### Finding the biaxial strain in the (001) plane that gives Rb2S (antifluorite) a target minimum direct gap

At which biaxial strain in the (001) plane does the minimum direct gap of Rb2S (antifluorite) reach 2.74 eV, within 0.01 eV? Calculations with MS2 in GPAW answer this. Calculations are available only at the following settings: -1.6, -0.8, 0, +0.8 and +1.6 %.

At 0 %, the result is 2.78 eV. Since the result is too high and one run cannot tell the direction, a second run follows at -0.8 %. It gives 2.81 eV.

From the last two runs, a linear estimate gives about +1.07 %. The closest available setting, +0.8 %, yields 2.74 eV. The search is complete, since the result now meets the target of 2.74 eV within the tolerance. It used three runs.